At which pressure does the change in volume per atom of Mg2Ni (P6_222) reach -13.2 %, within 0.5 %? I answer this with SevenNet-0 calculations in SevenNet 0.13.0. You can choose among 5, 10, 15 and 20 GPa, since these are the settings at which runs can be done.

The first calculation is at 10 GPa. It gives -9.9 %.

Since the result is too high and one run shows no direction, I add a run at 15 GPa. It gives -13.2 %. The result lies within the tolerance, so I am done after two runs.